Task: among 14 crystals that contain indium, find one with a mean nearest-neighbour distance of 2.2843 Å, within 0.0200 Å. Each candidate is calculated in turn with r2SCAN+D3(BJ) in VASP 6.6.1. The table below gives the known mean atomic mass of each candidate.

| candidate | mean atomic mass (u) |
|---|---|
| GaInAs2 (R3m) | 83.6 |
| GaIn2As2P (I-4m2) | 80.0 |
| GaInAs2 (P3m1) | 83.6 |
| GaInS3 (Cmc2_1) | 56.1 |
| In6SbAs5 (P3m1) | 98.8 |
| InB4As2N3 (Cm) | 35.0 |
| GaIn5Te3Se3 (Cm) | 105.3 |
| In8Te3Se3S2 (Pm) | 100.1 |
| AlInAs2 (Pmn2_1) | 72.9 |
| In4Se3S (P-6m2) | 91.0 |
| Al3In2As5 (R3m) | 68.5 |
| InN (wurtzite) | 64.4 |
| AlInTe2 (P-6m2) | 99.3 |
| In2SeS (P-6m2) | 85.2 |

Earlier results for crystals that contain indium show that a higher mean atomic mass mostly goes with a larger mean nearest-neighbour distance. We use this to choose.

We begin with In4Se3S and get 2.6136 Å. That is too high. So a crystal with a lower mean atomic mass is next: Al3In2As5, with 68.5 u. It gives 2.4765 Å. Draw a straight line through the last two results. It meets the target at a mean atomic mass of about 37.0 u. So we try InB4As2N3, whose mean atomic mass is 35.0 u. It gives 1.6142 Å. The last two results give a straight line. The target lies at a mean atomic mass of about 61.0 u. Of the candidates left, InN is closest (64.4 u). It gives 2.1570 Å. Result: no crystal found. The runs so far and the search rule place the mean atomic mass between 64.4 u and 68.5 u. No untried candidate lies in that range. The closest value came from InN, with 2.1570 Å.